### Pressure as a control on the change in volume per atom of GeSb2S4 (I-4m2)

Calculations with PBE in CP2K are used to determine the pressure at which GeSb2S4 (I-4m2) has a change in volume per atom of -2.51 %, to within 0.10 %. It should be kept in mind that the calculations were restricted to 0.5, 1, 1.5 and 2 GPa.

We begin at 1 GPa, where the calculation yields -1.71 %. This is too high, and a single run does not show which way to go, so a second run is made at 1.5 GPa. It gives -2.51 %. That result is close enough to the target, so no further runs are needed. In total the search took two runs.